Question: which of the 11 crystals that contain aluminium has a bulk modulus of 63.2 GPa, within 3.0 GPa? I calculate the bulk modulus with PET-OMAD-S in UPET 0.3.1, one candidate at a time. Earlier calculations give the following formation energy for the candidates:

```json
[
  {"candidate": "YAl2InN4 (Cm)", "formation energy (eV/atom)": -0.9747},
  {"candidate": "Al6AsP2N3 (P31m)", "formation energy (eV/atom)": -0.6433},
  {"candidate": "Al3Ga2Sb2As3 (Cm)", "formation energy (eV/atom)": -0.2431},
  {"candidate": "AlIn5P6 (P-4m2)", "formation energy (eV/atom)": -0.2561},
  {"candidate": "Al2GaP3 (I-4m2)", "formation energy (eV/atom)": -0.5111},
  {"candidate": "Al6PN5 (P3m1)", "formation energy (eV/atom)": -1.1900},
  {"candidate": "AlCd2AgSe4 (I-42m)", "formation energy (eV/atom)": -0.5675},
  {"candidate": "TiAl3 (I4/mmm)", "formation energy (eV/atom)": -0.4072},
  {"candidate": "Sc3Al3Ga2As8 (Cmm2)", "formation energy (eV/atom)": -0.5097},
  {"candidate": "YScAl2P4 (R-3m)", "formation energy (eV/atom)": -0.9313},
  {"candidate": "Al2Ga4Sb3P3 (P3m1)", "formation energy (eV/atom)": -0.1860}
]
```

My choice follows earlier results for crystals that contain aluminium, in which a higher formation energy mostly came with a lower bulk modulus. I start with YScAl2P4: 97.9 GPa. Since the value is too high, I pick Al6AsP2N3, whose formation energy is higher at -0.6433 eV/atom. Result: 111.9 GPa. Against the rule of thumb, Al6AsP2N3 takes me further from the target. The formation energy alone does not decide it, and I go on. Since the value is too high, I pick Al2Ga4Sb3P3, whose formation energy is higher at -0.1860 eV/atom. Result: 60.2 GPa. It matches 63.2 GPa within the tolerance, so this is the crystal I wanted.